### The lattice parameter a of ZnCd4Se5 (I-4m2) as a function of share of Se replaced by P, and where it hits the target

Target: a lattice parameter a of 4.17 Å for ZnCd4Se5 (I-4m2), with a tolerance of 0.01 Å. The setting to vary is the share of Se replaced by P, and the calculations use WC in SIESTA. The settings available for the runs are 0, 4, 10 and 20 %, and no others.

First setting: 20 %. Result: 4.15 Å. The value from the first run, made at the extreme setting, is too low. With only one direction left, we take 4 % next. The result is 4.23 Å. The target lies between the results at 4 % and 20 %, so we run at 10 %, which lies between them. It gives 4.18 Å. That meets the target: at 10 % the value is 4.18 Å. This took three runs.